Aim: find which of 13 crystals that contain aluminium has an effective hole mass of 0.93 mₑ, within 0.03 mₑ. The effective hole mass is calculated with PBE in VASP, one candidate at a time. The candidates and their band gap, as known from earlier calculations, are as follows.

| candidate | band gap (eV) |
|---|---|
| AlGa4SbP4 (Cm) | 0.6 |
| AlGaPN (Pmc2_1) | 0.7 |
| Al3In2Sb4As (Imm2) | 0.3 |
| Sc3Al2N5 (Immm) | 0.5 |
| Al7As6P (Imm2) | 1.4 |
| AlGa2B3P6 (Cm) | 0.5 |
| LaSc2AlN4 (P2/m) | 0.4 |
| YAl5N6 (P2/m) | 2.0 |
| Al3SbAs2 (C222) | 0.9 |
| Al4GaSb5 (I-4) | 0.9 |
| Al8P7N (R3m) | 0.8 |
| ScAl4BN6 (P3m1) | 2.6 |
| AlB3N4 (P3m1) | 3.6 |

Earlier data on crystals that contain aluminium: band gap and effective hole mass mostly rise together. So a larger band gap points to a larger effective hole mass. This guides the selection.

Run 1 is for AlGa2B3P6. It gives 0.29 mₑ. Below the target. Next candidate: ScAl4BN6, with a larger band gap of 2.6 eV. Result: 0.92 mₑ. This is the crystal we were looking for. No further candidate is needed.